This section finds, by r2SCAN+rVV10 calculations in VASP, the biaxial strain in the (0001) plane at which the volume per atom of Al2SeS (P-6m2) comes within 0.040 Å³ of 22.615 Å³. Calculations are available only at -2.25, -1.5, -0.75 and 0 %.

The search begins at -1.5 % with a result of 22.850 Å³. It is known that stretching a crystal usually gives it more volume. As the value so far is too high, the search continued with -2.25 %. The result was 22.590 Å³. The deviation from the target 22.615 Å³ is within the tolerance, so the search stops here.